This entry searches 12 crystals that contain silver for a density of 6.48 g/cm³ within 0.20 g/cm³. Each candidate is calculated in turn with PBEsol in VASP.

For every candidate the mean atomic mass is available beforehand:

| candidate | structure | mean atomic mass (u) |
|---|---|---|
| TiCrAgS4 | P2/m | 48.00 |
| In4CuAg3S8 | Pm | 68.93 |
| Cu3AgP4Se4 | Pm | 61.52 |
| YAg5 | P6/mmm | 104.71 |
| Ba2Ag2CS | P-6m2 | 89.08 |
| AlCuAg | half-Heusler | 66.13 |
| Ni2AgRh | P3m1 | 82.04 |
| NbAg2AsO6 | R32 | 47.96 |
| InAg3Au | R3m | 127.08 |
| CuAgPdSn | F-43m | 99.14 |
| Sc4AgPb | P-6m2 | 82.48 |
| In5Ag9 | P3m1 | 110.35 |

Within crystals that contain silver, earlier data link a higher mean atomic mass with a higher density in most cases. This guides the choice, and the rule is not applied beyond crystals that contain silver.

A first calculation for NbAg2AsO6 yields 5.79 g/cm³. The next candidate, Cu3AgP4Se4, has a higher mean atomic mass of 61.52 u and gives 5.17 g/cm³. Cu3AgP4Se4 does not follow the rule of thumb, and the mean atomic mass evidently is not all that matters. The search goes on. The next candidate, In4CuAg3S8, has a higher mean atomic mass of 68.93 u and gives 4.96 g/cm³. In4CuAg3S8 goes against the expected trend and lands further from the target. The mean atomic mass alone does not decide, and the search goes on. The next candidate, Sc4AgPb, has a higher mean atomic mass of 82.48 u and gives 6.27 g/cm³. This is too low, so a crystal with a higher mean atomic mass is next: CuAgPdSn, with 99.14 u. It gives 10.35 g/cm³. The next candidate, Ba2Ag2CS, has a lower mean atomic mass of 89.08 u and gives 6.39 g/cm³. The search stops here, since this crystal meets the target. Total: six runs.